# Adjusting biaxial strain in the (0001) plane to reach a target density for SiC (P6_3mc)

Which biaxial strain in the (0001) plane gives SiC (P6_3mc) a density of 3.22 g/cm³, within 0.01 g/cm³? Each run is a PBE calculation in ABINIT 10.8.3. The available settings are -2.4, -1.6, -0.8 and 0 %, and no runs can be made at other values.

Starting at −1.6 %, the result is 3.26 g/cm³. The value so far is too high. Since stretching a crystal usually lowers its density, the next setting is 0 %, which gives 3.17 g/cm³.

On a straight line through the last two runs, the target falls at about −0.89 %. The run at −0.8 %, closest to that, gives 3.22 g/cm³. Within tolerance at −0.8 % (3.22 g/cm³). Total: three runs.